# Finding the pressure that gives TaNb3O8 (C2/m) a chosen volume per atom

We ask at which pressure the volume per atom of TaNb3O8 (C2/m) reaches 11.19 Å³, within 0.04 Å³, and answer with PBEsol calculations in Quantum ESPRESSO. We restrict the search to 0, 5, 10 and 15 GPa, since these are the only settings at which a run is possible.

We start with 0 GPa and obtain 11.66 Å³.

The value so far is too high. Since pressure lowers the volume per atom, we move to 5 GPa, which gives 11.44 Å³.

A straight line through the last two runs reaches the target at about 10.7 GPa. The nearest available setting is 10 GPa, which gives 11.17 Å³.

This result meets the target within the tolerance, and the search ends.